Using GFN1-xTB in tblite 0.8.0, we look for the biaxial strain in the (001) plane that brings the strain normal to the plane of Rh (fcc) to 1.417 %, within 0.100 %. Keep in mind that the settings are fixed in advance. Only -1.5, -0.75, +0.75 and +1.5 % can be used.

The first run, at +0.75 %, gives -0.702 %. At this point the value is too low. It is known that a crystal that is stretched in a plane usually gets thinner across it, so the search moves to -1.5 %. The result there is 1.446 %. With this result close enough to 1.417 %, the search ends after two runs.